**Searching among crystals of the Cu3Au type for a target Fermi velocity**

Which of 11 crystals of the Cu3Au type has a Fermi velocity of 2.7 ×10⁵ m/s, to within 0.3 ×10⁵ m/s? To answer this, the Fermi velocity is calculated with LDA (VWN) in FLEUR for one candidate at a time. Prior to these calculations, all structures were relaxed with PBEsol.

For each candidate, the mean atomic mass is already available and is listed below.

```
candidate  mean atomic mass (u)
Fe3Sn                     71.56
BaBi3                    191.07
Fe3Ge                     60.04
Ag3Au                    130.15
ScZr3                     79.66
Cd3Ni                     98.98
Fe3Si                     48.91
GaFe3                     59.31
ScPt3                    157.55
PtRu3                    124.57
YSn3                     111.26
```

In earlier results for crystals of the Cu3Au type, the mean atomic mass and the Fermi velocity mostly rise together, those with a higher mean atomic mass having a higher Fermi velocity. This serves as a guide to the choice. The search begins with ScPt3, whose Fermi velocity is calculated to be 4.0 ×10⁵ m/s. This result is too high, so a crystal with a lower mean atomic mass is taken next: Ag3Au, with a mean atomic mass of 130.15 u. It gives 10.7 ×10⁵ m/s. Against the expected tendency, Ag3Au lies further from the target than before. The mean atomic mass evidently does not determine the outcome on its own, and the search proceeds. To lower the result, the search moves to a lower mean atomic mass, selecting Fe3Si (48.91 u). The value obtained is 1.8 ×10⁵ m/s. Drawing a straight line through the two most recent results, the target corresponds to a mean atomic mass of approximately 57.13 u. The closest remaining candidate is GaFe3, at 59.31 u, which gives 2.6 ×10⁵ m/s. GaFe3, at 2.6 ×10⁵ m/s, satisfies the target of 2.7 ×10⁵ m/s, so no further candidates need be calculated.